Finding the pressure that gives LaInPd2 (P6_3/mmc) a chosen mean nearest-neighbour distance

Our target is a mean nearest-neighbour distance of 2.837 Å for LaInPd2 (P6_3/mmc), within 0.003 Å. We vary the pressure and calculate each setting with PBEsol in CP2K. The answer has to come from a fixed set of settings, because runs are possible only at 0, 2, 4 and 8 GPa.

A first calculation at 0 GPa gives 2.849 Å.

So far the result is too high. We know that pressure usually brings the atoms closer together. This points us to 4 GPa, and the run there gives 2.823 Å.

We fit a straight line to the last two runs and read off about 1.8 GPa. The run at 2 GPa, nearest to that, gives 2.836 Å.

That value lies close enough to the target, 2.837 Å, and we stop after three runs.